## Finding the share of Ba replaced by Sr that gives BaSnO3 (cubic perovskite) a target density

The question is at which share of Ba replaced by Sr the density of BaSnO3 (cubic perovskite) reaches 6.882 g/cm³, within 0.040 g/cm³. I approached it with r2SCAN calculations in VASP. Calculations can only be run at the following settings: 0, 33.3, 66.7 and 100 %.

At 0 %, the calculation gives 7.139 g/cm³. An extreme setting was used first, and the value it produced is too high. The remaining options are all on one side, so the next run is at 66.7 %, with the result 6.574 g/cm³. Drawing a straight line through the two most recent points puts the target near 30 %, so the next run is at 33.3 %, the closest setting available, and it yields 6.861 g/cm³. This meets the target within the tolerance. The search is complete after three runs.